### Screening films with (100) faces for a target electron affinity

Which of 10 films with (100) faces has an electron affinity of 1.9 eV, within 0.1 eV? The electron affinity is calculated with r2SCAN in GPAW, one candidate at a time.

Values of band gap for all candidates are available from previous calculations:

| candidate | crystal structure | film | band gap (eV) |
|---|---|---|---|
| Si3Ge(100) | Pmn2_1 | 7.8 Å, H-capped | 1.98 |
| ZrO2(100) | C2/m | 6.3 Å | 4.82 |
| BaSrF4(100) | P4/nmm | 6.3 Å | 5.99 |
| HfO2(100) | C2/m | 18.9 Å | 4.05 |
| BaClF(100) | P4/nmm | 4.4 Å | 6.30 |
| InHO2(100) | Pmn2_1 | 6.7 Å | 2.23 |
| NaHS(100) | P2_1/m | 11.3 Å | 3.61 |
| ZnCdTe2(100) | Pmn2_1 | 6.8 Å | 2.39 |
| ZrSe2(100) | Pca2_1 | 10.0 Å | 1.11 |
| Ge(100) | P4_32_12 | 5.9 Å, H-capped | 1.66 |

As a guide, earlier data on films with (100) faces show that the electron affinity is mostly smaller for those whose band gap is larger. First, Ge(100) is calculated. Its electron affinity is 3.7 eV. Too high. Moving to a larger band gap, the next candidate is HfO2(100) (4.05 eV), with a result of 1.9 eV. The result agrees with the target of 1.9 eV within the tolerance. The search ends with this crystal.